## Effective hole mass among crystals of space group I-42m

The task is to find, among 15 crystals of space group I-42m, one with an effective hole mass of 1.91 mₑ, within 0.06 mₑ. Candidates are calculated one by one with PBEsol in VASP 6.6.1. We start from earlier calculations of the minimum direct gap. The table gives it for every candidate.

```
candidate,minimum direct gap (eV)
Zr3GeO8,4.19
Be2InCuS4,1.65
HfTi3O8,2.54
Zr3TiO8,3.48
Cu2HgSiS4,0.50
LiScZr2O6,3.23
Zn2AlAgSe4,1.05
SrSc2ZrO6,2.83
MgZn3Te4,1.41
NaAlHg2S4,1.05
TiZnCu2Se4,0.57
Al3InP4,1.60
TiCdCu2Te4,0.43
LaYGa2O6,3.63
Ga3AlAs4,0.78
```

Earlier work on crystals of space group I-42m links minimum direct gap to effective hole mass. A larger minimum direct gap mostly comes with a larger effective hole mass. The choice of candidates follows this.

Zr3TiO8 is calculated first and gives 1.59 mₑ. Since the result is too low, the next choice is Zr3GeO8, with a larger minimum direct gap of 4.19 eV. The calculation gives 1.87 mₑ. This crystal meets the target. No further candidates are needed.